We search for the pressure that brings the lattice parameter b of TaSiSnC (Pmm2) to 3.0351 Å ± 0.0100 Å, using PBE in VASP. Only 0, 5, 10 and 20 GPa can be used as settings for the runs.

At 20 GPa, the first calculation yields 2.8901 Å. The search moves to 5 GPa, because the value is too low and pressure usually shortens the lattice parameters. The result there is 3.0290 Å. This is within the tolerance, so the search ends after two runs.